We determine the share of In replaced by Ga at which InSb (zinc blende) has a transverse speed of sound of 1.77 km/s. The tolerance is 0.01 km/s. Calculations use SevenNet-l3i5 as implemented in SevenNet. Calculations are available only at 0, 25, 50, 75 and 100 %.

We begin with 0 %, which gives 1.49 km/s.

The opening run, at an extreme setting, returns too low a value. This leaves settings on one side only. With 25 %, the result is 1.58 km/s.

A straight line through the last two runs reaches the target near 78 %. The nearest available setting is 75 %. It gives 1.75 km/s.

The previous step helped but did not reach the target. We extend to 100 %, which gives 1.77 km/s.

This agrees with the target within the tolerance, and the search ends.